Calculations with r2SCAN+SOC in the unnamed plane-wave code are used to determine the share of As replaced by P at which ThAsTe (P4/nmm) has a lattice parameter c of 8.8180 Å, to within 0.0060 Å. It should be kept in mind that the calculations were restricted to 0, 25, 50, 75 and 100 %.

A first calculation at 0 % gives a value of 8.8537 Å. Starting from an end setting, the search obtained a value above the target, so only settings on the opposite side remain under consideration. Of these, 25 % is taken next and gives 8.8160 Å. With the result now inside the tolerance, the search ends. It required two runs in all. An interpolation between the runs places the exact value of 8.8180 Å near 23.7 %.